**Finding the share of Nb replaced by Mo that gives TaNb2P3 (C2) a chosen lattice parameter c**

Calculations with PET-OMAD-S+D3(BJ) in UPET 0.3.1 are used to find the share of Nb replaced by Mo at which TaNb2P3 (C2) has a lattice parameter c of 7.3498 Å, to within 0.0010 Å. The choice is limited to 0, 8.33, 12.5 and 25 %, because runs were possible only at these settings.

The search begins at 12.5 %, and the result there is 7.3357 Å. Because the value is too low and one run gives no direction, a second calculation is done at 25 %. The result is 7.3231 Å. The direction was wrong. A run on the other side, at 0 %, gives 7.3493 Å. This meets the target within the tolerance, which ended the search.